We want the biaxial strain in the (001) plane at which the volume per atom of Ba2Si (antifluorite) reaches 39.6 Å³, within 0.1 Å³. CHGNet 0.3.0+D3(BJ) calculations in the chgnet package answer this. Our data set gives results at -1.5, -0.75, 0, +0.75 and +1.5 % only.

At 0 % the calculation gives 40.2 Å³.

Here stretching a crystal usually gives it more volume. Our result is too high, so -1.5 % is the sensible next step. It yields 39.6 Å³. This is close enough. We end the search here.